Screening crystals that contain tin by shear modulus

Which of the 10 crystals that contain tin reaches a shear modulus of 11.75 GPa, within 1.00 GPa, follows from calculations with vdW-DF-cx in SIESTA, run for one candidate at a time. Each candidate already has a calculated mean nearest-neighbour distance from earlier work, listed here:

```
candidate,structure,mean nearest-neighbour distance (Å)
SnTe2,R-3m,3.03
CsSnI3,cubic perovskite,3.37
CsSnBr3,cubic perovskite,3.16
LiMgPtSn,F-43m,2.81
Si3Sn,P-4m2,2.46
SrCdSnH2,P3m1,2.06
GeSnO2,P4mm,2.15
Li2SnPb,P4/mmm,3.03
GeSn,zinc blende,2.68
CsSnCl3,cubic perovskite,3.02
```

The search relies on a trend from earlier results for crystals that contain tin: where the mean nearest-neighbour distance is larger, the shear modulus is mostly lower.

Starting with LiMgPtSn, the search obtains 42.33 GPa. Too high. A candidate with a larger mean nearest-neighbour distance follows, namely CsSnI3 at 3.37 Å, and yields 8.97 GPa. Since the value lies below the target, the search picks CsSnBr3, whose mean nearest-neighbour distance of 3.16 Å is smaller. It gives 9.98 GPa. The result falls short of the target. The search moves to a smaller mean nearest-neighbour distance and takes SnTe2 (3.03 Å), which gives 9.09 GPa. Against the rule of thumb, SnTe2 lands further from the target. The mean nearest-neighbour distance is not all that counts. Since the value lies below the target, the search picks CsSnCl3, whose mean nearest-neighbour distance of 3.02 Å is smaller. It gives 11.42 GPa. With this match, the search concludes after five runs.